This search looks for the share of Cu replaced by Ag at which the volume per atom of CuSbS2 (Pnma) comes to 23.9 Å³, to within 0.2 Å³. PET-MAD-S 1.6 calculations, run in UPET. Only 0, 25, 50, 75 and 100 % are open for calculation.

Run 1: 50 %, result 22.4 Å³. Below target. One run does not show which way to go, so 75 % is tried next: 23.2 Å³. A straight line through the last two runs reaches the target near 97 %. Nearest available setting 100 % gives 24.0 Å³. That meets the target of 23.9 Å³ within tolerance. Search closed after three runs.